**Looking through films that contain phosphorus for a target ionisation energy**

We look for a crystal among 10 films that contain phosphorus whose ionisation energy is 5.322 eV, within 0.040 eV. The ionisation energy is calculated with PBE, using GPAW 26.7.0 with local orbitals, for one candidate after the other.

The band gap of each candidate is known from earlier calculations and is listed below.

| candidate | crystal structure | film | band gap (eV) |
|---|---|---|---|
| ScPO4(110) | I4_1/amd | 7.1 Å | 3.846 |
| AlInAsP(11-20) | R3m | 6.2 Å | 0.502 |
| Al2AsP(11-20) | P3m1 | 4.0 Å | 2.108 |
| CdSnBiP(11-20) | R3m | 8.9 Å | 0.506 |
| BeGeAsP(11-20) | R3m | 3.8 Å | 1.234 |
| Mg2PBr(11-20) | R3m | 12.7 Å | 0.963 |
| In2SbP(11-20) | R3m | 6.7 Å | 0.467 |
| Al2SbP(11-20) | R3m | 4.1 Å | 1.878 |
| LiBeP(100) | P4/nmm | 5.4 Å | 1.065 |
| TaPO(010) | P2_1/c | 5.7 Å | 0.146 |

For films that contain phosphorus, a larger band gap has mostly gone together with a higher ionisation energy in earlier results, and this helps us decide which candidate to try.

We begin with Al2AsP(11-20). Its ionisation energy comes out as 5.642 eV. Since the result is above the target, we look for a smaller band gap. Al2SbP(11-20), at 1.878 eV, gives 5.341 eV. That is close enough to 5.322 eV, and the search among the crystals is complete.